Sought here is the biaxial strain in the (111) plane that gives WS3 (ReO3 type) a strain normal to the plane of -2.88 % within 0.30 %. The values come from r2SCAN in GPAW. At settings other than -2.4, -1.2, +1.2 and +2.4 %, no runs can be done.

A first calculation at -2.4 % returns 2.88 %. So far the result is too high. Because a crystal that is stretched in a plane usually gets thinner across it, the search turns to -1.2 %. The run there gives 1.43 %. Following a straight line through the last two runs leads to about +2.4 %. At +2.4 %, nearest to that, the result is -2.84 %. This falls within the tolerance, so the search for -2.88 % ends with three runs.